Zr (hcp): the share of Zr replaced by Zn that gives a density of states near the Fermi level of 0.49 states/eV per atom within 0.04 states/eV per atom is sought. Each run uses PBEsol in VASP. Runs are possible only at 0, 25, 50, 75 and 100 %.

At 75 % the result is 0.39 states/eV per atom. The value is below target. To find the direction, a second run at 25 % gives 1.00 states/eV per atom.

The target lies between the results at 25 % and 75 %. Next run at 50 %: 0.51 states/eV per atom. This result is close enough to 0.49 states/eV per atom, and the search ends. Interpolated setting for exactly 0.49 states/eV per atom: about 54.2 %.

The table gives all runs described here, in chronological order.

```
share replaced (%)  DOS within 0.4 eV of the Fermi level (states/eV per atom)
75                                                                       0.39
25                                                                       1.00
50                                                                       0.51
```